## Setting the electron affinity of SnSe2 (single layer) through the biaxial strain in its plane

The biaxial strain in its plane is sought at which the electron affinity of SnSe2 (single layer) reaches 5.472 eV, within 0.009 eV. This is answered by calculations with PBE in SIESTA. Only the settings -1.2, 0, +1.2 and +2.4 % are available for runs.

The search is started at −1.2 %. The result is 5.298 eV.

Too low a value was returned by the first run. That run had been made at an extreme setting. For this reason the remaining candidates all lie on one side, and 0 % is taken next. The result is 5.360 eV.

The last two runs are joined by a straight line. It meets the target at about +2.2 %. At +2.4 %, the nearest setting, 5.470 eV is found.

With this, the tolerance is met after three runs. No further runs are made.

The runs are collected in the table below. They are given in the order in which they were carried out.

```
strain (%)	electron affinity (eV)
-1.2	5.298
0	5.360
2.4	5.470
```